**Looking through crystals that contain magnesium for a crystal with a given effective electron mass**

The task is to find, among 10 crystals that contain magnesium, a crystal with an effective electron mass of 0.329 mₑ, within 0.020 mₑ. Each candidate is calculated in turn with PBEsol in VASP.

Earlier work has given us the band gap for all candidates, shown in the following table.

```
candidate            band gap (eV)
Mg2Sn3O5 (Imm2)               1.23
Mg8TeSe4S3 (R-3m)             1.34
MgZn2Se3 (Imm2)               1.61
MgAlNO (Pmc2_1)               2.75
MgSc2ZnAl2O8 (Imm2)           3.75
Mg2ZnCdSe2S2 (Cmm2)           1.82
MgTa2O6 (P4_2/mnm)            2.87
MgZnCd2Te4 (P222_1)           1.14
MgZn3Se4 (I-42m)              1.52
MgAlGa3CdSe8 (R3m)            0.56
```

We let earlier results for crystals that contain magnesium guide the choice. In those, the ones with a larger band gap mostly have a larger effective electron mass. We start with MgZn2Se3, whose effective electron mass comes out as 0.124 mₑ. Since the result is below the target, we pick a crystal with a larger band gap, namely Mg2ZnCdSe2S2 (1.82 eV). It gives 0.169 mₑ. The last two results, joined by a straight line, call for a band gap of about 2.57 eV. We take MgAlNO, the nearest remaining match at 2.75 eV, and get 0.294 mₑ. Linear estimate from the last two results: a band gap of about 3.01 eV. The nearest remaining candidate is MgTa2O6, with 2.87 eV, and it gives 1.651 mₑ. This search ends without a hit. The guiding rule, together with the four runs made, suggests a band gap somewhere from 2.75 eV to 2.87 eV, yet every candidate left to try sits outside that range. The nearest value came from MgAlNO, at 0.294 mₑ.